Runs with LDA in VASP search for the strain along [1-100] under uniaxial stress that brings the volume per atom of ZnSnO3 (R3c) to 11.160 Å³, within 0.010 Å³. At 0, +1.5, +3 and +4.5 % a run is possible, and at no other setting.

Starting at +1.5 % yields 11.084 Å³. The value so far is too low. Since stretching a crystal usually gives it more volume, the next setting is +3 %. It gives 11.135 Å³. Going the same way, the search continues at +4.5 %. Result: 11.187 Å³. Between +3 % and +4.5 %, two neighbouring settings, the result passes 11.160 Å³. Neither is close enough. +3 % is nearest, with 11.135 Å³. By a straight line, the target would be reached at about +3.7 %.